Which pressure gives RuGe (P2_13) the wanted mean nearest-neighbour distance

The mean nearest-neighbour distance of RuGe (P2_13) depends on the pressure. Which pressure gives 2.4241 Å, within 0.0007 Å? LDA calculations in Quantum ESPRESSO are used to find out. Runs are available only at 0, 2, 4 and 8 GPa.

Run 1 at 0 GPa gives 2.4308 Å.

The value so far is too high. Since pressure usually brings the atoms closer together, the next setting is 2 GPa. It gives 2.4272 Å.

A linear estimate from the last two runs puts the target at about 3.7 GPa. The next run is at 4 GPa, the nearest setting. Result: 2.4236 Å.

That is close enough to 2.4241 Å. Search done after three runs.

Each run from the text above is listed here in the order it was done.

```
pressure (GPa)  mean nearest-neighbour distance (Å)
0                                            2.4308
2                                            2.4272
4                                            2.4236
```